**SiC (R3m): finding the shear strain between [1-100] and [0001] that gives the wanted band gap**

For SiC (R3m), which shear strain between [1-100] and [0001] gives a band gap of 1.74 eV? A result within 0.02 eV counts. We find out with PBE+D3(BJ) in CP2K. We did not relax the structures with the same method. That step was done with PBE. Pick from 0, +1.5, +3 and +4.5 %. Those are the only settings we can run.

Our first setting is 0 %. It gives 1.80 eV. The first run sat at one end of the settings, and the value was too high. There is nowhere to go but the other way. So the next run uses +1.5 %, which gives 1.70 eV. So no setting hits the target. The target, 1.74 eV, falls between the results for 0 % and +1.5 %, two neighbouring settings, but both miss by more than the tolerance. The best we have is +1.5 %, which gives 1.70 eV. A straight line between the two results would reach the target near +0.9 %.